In this exercise, we look for the pressure at which In2SeS (P-6m2) has a mean nearest-neighbour distance of 2.589 Å, to within 0.001 Å. The calculations use PBE+D3(BJ) in Quantum ESPRESSO. You can only run the calculation at the following settings: 0, 0.5, 1 and 1.5 GPa.

At 0.5 GPa, the first calculation gives 2.595 Å.

At this point the result is too high, and pressure usually brings the atoms closer together. The search therefore continues with 1 GPa, which yields 2.589 Å.

That is close enough to the target of 2.589 Å, and we stop after two runs.